### Biaxial strain in the (110) plane as a handle on the minimum direct gap of NbAlPb2O6 (P4/mmm)

The goal is to find the biaxial strain in the (110) plane at which the minimum direct gap for NbAlPb2O6 (P4/mmm) comes to 3.27 eV, within 0.01 eV. I ran PBE0@PBE calculations in GPAW 26.7.0 at several settings. The atomic positions and cells were relaxed with PBEsol first, and the calculations here were run on those structures. The calculations can only be done at 0, +1.2, +2.4 and +3.6 %. Any answer has to come from that set.

Starting at 0 %, the result is 2.99 eV. Since the first run used an extreme setting and its value was too low, the search can only move one way from there. The next run, with +1.2 %, gave 3.10 eV. The linear estimate from the last two runs is about +3.1 %. I used the nearest available setting, +3.6 %, and got 3.27 eV. That sits within the tolerance of the target, so no further runs are needed. Total: three runs.